## Finding the share of Ti replaced by Hf that gives TiB2 (P6/mmm) a desired longitudinal speed of sound

Calculations with PET-OMAD-S in UPET are used to determine the share of Ti replaced by Hf at which TiB2 (P6/mmm) reaches a longitudinal speed of sound of 7.33 km/s, allowing a deviation of 0.20 km/s. Calculations are available only at 0, 25, 50, 75 and 100 %, so the answer can be given only in terms of these settings.

The first run, at 25 %, gives 9.10 km/s. This value is above the target, and to find out which way to proceed a second run is made at 75 %, which gives 7.23 km/s. The result is thus within the tolerance, which concludes the search after two runs. Interpolation between the calculated points places the setting for exactly 7.33 km/s at about 72.3 %.